The goal is the biaxial strain in the (100) plane that brings the minimum direct gap of Si3Ge3N8 (Pm) to 3.36 eV, within 0.01 eV. We calculate with PBEsol in VASP 6.6.1. The data set contains runs at -0.75, 0, +0.75 and +1.5 % only.

The search begins at 0 %, which gives 3.31 eV. The value lies below the target. A single run cannot tell the direction, so we try +0.75 % next and obtain 3.25 eV. A straight line through the two latest runs hits the target at roughly -0.62 %. At -0.75 %, the nearest available setting, the result is 3.36 eV. That matches the target of 3.36 eV within the tolerance, and the search ends after three runs.